Task: among 10 crystals of space group P4mm that contain oxygen, locate one whose net spin moment per atom lies within 0.040 μB of 0.933 μB. Each candidate gets its own PBEsol calculation in VASP 6.6.1. The volumes per atom of the candidates come from earlier calculations and are listed below.

```
candidate  volume per atom (Å³)
CoNiAs2O6                 10.53
CoPO3                      9.93
EuHfCl2O2                 16.67
MnBiO3                    11.91
CoNiSb2O6                 11.08
ScCoO3                    10.84
Y2CoNiO6                  10.37
FeSbO3                    12.77
ScFeO3                    11.97
CoNiBi2O6                 11.36
```

For crystals of space group P4mm that contain oxygen, earlier results link a larger volume per atom to a larger net spin moment per atom in most cases. That guides which candidate comes next.

We start with ScCoO3 and get 0.372 μB. We need a higher value and turn to FeSbO3, with a larger volume per atom of 12.77 Å³. It returns 0.997 μB. A straight line through the last two results puts the target at a volume per atom of about 12.57 Å³. Of the candidates left, ScFeO3 comes nearest (11.97 Å³) and gives 0.943 μB. This crystal fits 0.933 μB, so the search closes after three runs.